**Choosing from crystals that contain molybdenum by density of states near the Fermi level**

Which of 16 crystals that contain molybdenum has a density of states near the Fermi level of 0.46 states/eV per atom, within 0.02 states/eV per atom? I calculated the density of states near the Fermi level for one candidate at a time, using PBEsol in VASP 6.6.1.

Previous calculations provide the mean nearest-neighbour distance for all candidates, as follows:

| candidate | mean nearest-neighbour distance (Å) |
|---|---|
| NbMoS4 (Cmmm) | 2.381 |
| Mo2S3O3 (C2/m) | 2.047 |
| ZrVMoN3 (I4mm) | 2.059 |
| TiTaMo (Imma) | 2.713 |
| WMo2N (P6_3/mmc) | 2.296 |
| TiAl4Ag2Mo (P4/mmm) | 2.699 |
| K2MoCl6 (Fm-3m) | 2.603 |
| HfMoO4 (Cmmm) | 2.029 |
| TiNbMo2Si4 (Pmm2) | 2.588 |
| HfNbMo2C2 (P3m1) | 2.146 |
| Rb2MoCl6 (Fm-3m) | 2.620 |
| NbMoC2 (P4/mmm) | 2.194 |
| ZrMo3N4 (P-3m1) | 2.171 |
| TiTaMoSi6 (P2) | 2.530 |
| Ti2NbMo3 (Cmmm) | 2.669 |
| MoSiC2 (P3m1) | 1.927 |

The choice of candidates rests on earlier results for crystals that contain molybdenum: those with a larger mean nearest-neighbour distance mostly have a higher density of states near the Fermi level. For Ti2NbMo3, the first candidate, the result is 1.07 states/eV per atom. Too high. I moved to a smaller mean nearest-neighbour distance with MoSiC2 (1.927 Å), which gives 0.43 states/eV per atom. The linear estimate from the last two results is a mean nearest-neighbour distance of about 1.962 Å. The closest remaining candidate is HfMoO4, at 2.029 Å, giving 0.33 states/eV per atom. Against the rule of thumb, HfMoO4 moved the value away from the target. The mean nearest-neighbour distance evidently does not decide alone. I continued from there. Since the value is too low, the next choice is NbMoC2, whose mean nearest-neighbour distance is larger at 2.194 Å. The result is 0.45 states/eV per atom. This crystal is the one being sought, so the search ends after four runs.